Which of the crystals of space group P2/m has the wanted lattice parameter b

Among 11 crystals of space group P2/m, we look for a lattice parameter b of 3.5136 Å within 0.0400 Å. Candidates are run one after another, with vdW-DF-cx in SIESTA. We already have the mean atomic mass for each crystal, listed below.

| candidate | mean atomic mass (u) |
|---|---|
| TiPtTe2S2 | 94 |
| HfSeS | 97 |
| CaY2Te2Se2 | 90 |
| YSc2AlN4 | 33 |
| PtMoS4 | 70 |
| TiSnS4 | 49 |
| ZrTiSn2Te8 | 116 |
| ZrPtS4 | 69 |
| ZrHf5N6 | 89 |
| Cu3AuSn4 | 108 |
| HfPtTe4 | 147 |

We use a trend from earlier results for crystals of space group P2/m: where the mean atomic mass is higher, the lattice parameter b is mostly larger. We calculate HfSeS first and get 3.6610 Å. The value is above the target. We move to a lower mean atomic mass and try ZrHf5N6 (89 u), which gives 3.2001 Å. A line through the last two points suggests a mean atomic mass of roughly 94 u. Among those left, TiPtTe2S2 is closest at 94 u and gives 3.5133 Å. This crystal fits, and the search is done after three runs.